## Density of In3Cu2Au2Sn (Pmm2) as a function of biaxial strain in the (010) plane

The target is a density of 10.529 g/cm³ for In3Cu2Au2Sn (Pmm2), with a tolerance of 0.010 g/cm³. The setting varied is biaxial strain in the (010) plane, and each point is calculated with r2SCAN in VASP. The accessible settings are limited to -2, -1, 0, +1 and +2 %.

The first run, at 0 %, gives 10.403 g/cm³. The current value is too low. It is known that stretching a crystal usually lowers its density. Accordingly, -1 % comes next and yields 10.455 g/cm³. A linear estimate from the last two points gives about -2.4 %. The closest setting available, -2 %, gives 10.526 g/cm³. That matches the target of 10.529 g/cm³ within the tolerance, and the search stops here.